**Locating the wanted longitudinal speed of sound among crystals that contain iron**

Which of 10 crystals that contain iron has a longitudinal speed of sound of 6.0 km/s, within 0.1 km/s? Candidates are calculated one at a time with MACE-MPA-0 in MACE. Each candidate is listed with its known mean atomic mass:

| candidate | mean atomic mass (u) |
|---|---|
| FeNi2Rh (P3m1) | 69 |
| FeCoPt2 (Pmmm) | 126 |
| AlFe3N4 (R3m) | 31 |
| VFeAs2 (Pmn2_1) | 64 |
| Al3FeO6 (R3) | 23 |
| FeNiPdPt (Pmmm) | 104 |
| FeCo6Pt7 (P4/mmm) | 127 |
| Fe5CoNi2B8 (Pm) | 34 |
| AlFeBi2O6 (P4/mmm) | 60 |
| Fe3Ni4Pt (P4/mmm) | 75 |

Earlier results for crystals that contain iron indicate that those with a higher mean atomic mass mostly have a lower longitudinal speed of sound, and the search uses this. Starting with Fe3Ni4Pt, the result is 5.6 km/s. Since the value is too low, the next candidate is AlFeBi2O6, whose mean atomic mass is lower (60 u). Result: 5.4 km/s. For AlFeBi2O6, the result moved the wrong way despite its mean atomic mass, so the rule of thumb is not exact. The search goes on. To raise the result, AlFe3N4 is tried, with a lower mean atomic mass of 31 u. It gives 5.9 km/s. With this crystal the target 6.0 km/s is met, and the search ends after three runs.